### Exercise: setting the mean nearest-neighbour distance of NaYZr2O6 (Amm2) by changing the pressure

Here the task is to tune the pressure until the mean nearest-neighbour distance of NaYZr2O6 (Amm2) is 2.0883 Å, within 0.0006 Å. The runs are done with PBE in the unnamed code. You can only run the calculation at the following settings: 0, 1.5, 3 and 6 GPa.

The calculation at 3 GPa comes out at 2.0851 Å. The current value is too low. We know that pressure usually brings the atoms closer together. That points to 1.5 GPa as the next setting, and it gives 2.0883 Å. That is close enough to the target of 2.0883 Å, and we stop after two runs.